This study searches among 15 crystals that contain antimony for one with an effective electron mass of 0.143 mₑ, to within 0.010 mₑ, calculating candidates one by one with r2SCAN in VASP 6.6.1.

For each candidate, the minimum direct gap has been computed before. The following table lists these values.

| candidate | structure | minimum direct gap (eV) |
|---|---|---|
| Ag6SbPSe6 | R3 | 1.51 |
| LiSbSe2 | R-3m | 0.91 |
| KMgSb | P4/nmm | 1.72 |
| Al3GaSb2AsP | Pm | 1.14 |
| Al5In3Sb8 | P3m1 | 0.67 |
| NaSbN2 | R-3m | 2.52 |
| Al3Ga3Sb5As | P3m1 | 0.37 |
| Sr6Li2SbAsO12 | R-3 | 4.10 |
| AlB2SbP2 | P3m1 | 0.78 |
| Rb2AgSbBr6 | Fm-3m | 2.20 |
| AlGa5Sb6 | P3m1 | 0.48 |
| CsRbAgSbCl6 | F-43m | 2.67 |
| AlCdSbSe | R3m | 0.88 |
| Ba2InSbO6 | P4/mmm | 1.65 |
| B3SbAsP | Cm | 1.23 |

Previous work on crystals that contain antimony indicates that a larger minimum direct gap usually accompanies a larger effective electron mass. This relation helps decide which candidate to try next.

1. The first candidate is Ba2InSbO6, and its effective electron mass comes out as 0.248 mₑ.
2. Since the last result is too high, AlB2SbP2 is chosen next for its smaller minimum direct gap of 0.78 eV. The calculation gives 0.362 mₑ.
3. Against the rule of thumb, AlB2SbP2 gave a value further from the target. The minimum direct gap alone does not decide the outcome, and the search goes on. Since the last result is too high, Al3Ga3Sb5As is chosen next for its smaller minimum direct gap of 0.37 eV. The calculation gives 0.146 mₑ.

This crystal is therefore the one that was looked for, and the search ends here.